Screening zinc vacancies by defect formation energy

The task is to find which of 14 zinc vacancies has a defect formation energy of 3.35 eV, to within 0.20 eV. Calculations with PET-OMat-S in UPET 0.3.1 give the defect formation energy of one candidate at a time.

Previous calculations fix the outward shift of the neighbours of every candidate. The table below gathers these results.

```
candidate    crystal structure                                                               defect  mean outward shift of neighbours (Å)
ZnSiAs2             I2_12_12_1  Zn vacancy, −1% biaxial strain in the (100) plane, cell of 31 atoms                                  −0.3
Zn3Te2Se                  P3m1                           Zn vacancy (site 4 of 6), cell of 35 atoms                                  −0.2
Zn2SiO4                  I-42d                                         Zn vacancy, cell of 27 atoms                                   0.1
ZnSiN2                     R3m                                         Zn vacancy, cell of 27 atoms                                   0.0
NaZnAs                  P4/nmm                                         Zn vacancy, cell of 23 atoms                                   0.0
Zn4Te2SeS                 Amm2                  Zn vacancy (next to 2 S and 2 Te), cell of 31 atoms                                   0.0
ZnCdTe2                    R3m                                         Zn vacancy, cell of 27 atoms                                  −0.1
ZnHgSe2                    R3m                                         Zn vacancy, cell of 27 atoms                                  −0.1
Zn2TeSe                   P3m1                          Zn vacancy (next to 4 Se), cell of 31 atoms                                   0.0
MgZn2S3                    R3m                           Zn vacancy (site 2 of 4), cell of 35 atoms                                   0.1
MgZnF4                    Cmmm  Zn vacancy, −2% biaxial strain in the (001) plane, cell of 23 atoms                                   0.1
Zn2Cd3HgSe6               P3m1                           Zn vacancy (site 1 of 2), cell of 35 atoms                                   0.0
Zn6Se5S                     Cm                           Zn vacancy (site 4 of 6), cell of 23 atoms                                  −0.1
Na2MnZnSb2               P-4m2                                         Zn vacancy, cell of 23 atoms                                  −0.1
```

Earlier results indicate that, within zinc vacancies, the defect formation energy is mostly higher where the outward shift of the neighbours is larger. This trend guides the selection.

A calculation for the Zn vacancy in MgZnF4, the first candidate, yields 8.45 eV.

To bring the result down, the next candidate is the Zn vacancy in ZnCdTe2, whose outward shift of the neighbours of −0.1 Å is smaller. It gives 2.18 eV.

The result falls short of the target. We turn to a crystal with a larger outward shift of the neighbours, the Zn vacancy in ZnSiN2 with 0.0 Å, and obtain 3.44 eV.

This meets the target of 3.35 eV, so this crystal is the one sought.